At what share of Sb replaced by As does the volume per atom of Al3GaSb3P (Amm2) come to 22.160 Å³, within a tolerance of 0.200 Å³? Calculations with PET-MAD-S 1.6 in UPET are used to find out. Calculations for this entry are available only at 0, 33.3, 66.7 and 100 %.

The first run, at 66.7 %, gives 23.778 Å³. Since the result is too high and one run cannot indicate the direction, 33.3 % is tried next, with the result 25.322 Å³. The last step went the wrong way, so the next run is at 100 %, on the other side, and gives 22.288 Å³. With this the result falls inside the tolerance, so no further runs are needed.